The question is which of 13 crystals of two elements has a transverse speed of sound of 1.983 km/s, within 0.100 km/s. I calculate the transverse speed of sound with revPBE in GPAW, one candidate at a time. For each candidate, the mean atomic mass is already known. The table gives it.

\begin{tabular}{lrr}
\hline
candidate & structure & mean atomic mass (u) \\
\hline
Si3Ge & P-4m2 & 39.2 \\
SiGe & zinc blende & 50.4 \\
Si5Ge3 & P-43m & 44.8 \\
ScSb & rock salt & 83.4 \\
SiGe7 & P-43m & 67.1 \\
PbTe & rock salt & 167.4 \\
PbSe & rock salt & 143.1 \\
InAs & zinc blende & 94.9 \\
ScBi & rock salt & 127.0 \\
PbS & rock salt & 119.6 \\
AlSb & wurtzite & 74.4 \\
AlN & zinc blende & 20.5 \\
MgTe & wurtzite & 76.0 \\
\hline
\end{tabular}

I let earlier results for crystals of two elements guide the choice. In those, the transverse speed of sound is mostly lower where the mean atomic mass is higher.

My first calculation is for PbTe and gives 1.723 km/s. That is too low, so I take a crystal with a lower mean atomic mass next: PbSe, whose mean atomic mass is 143.1 u. It gives 1.833 km/s. From the last two results, a straight line gives about 110.0 u for the mean atomic mass. I take PbS (119.6 u), the nearest candidate left, and get 2.008 km/s. It falls within the tolerance, so this crystal is the one, found after three runs.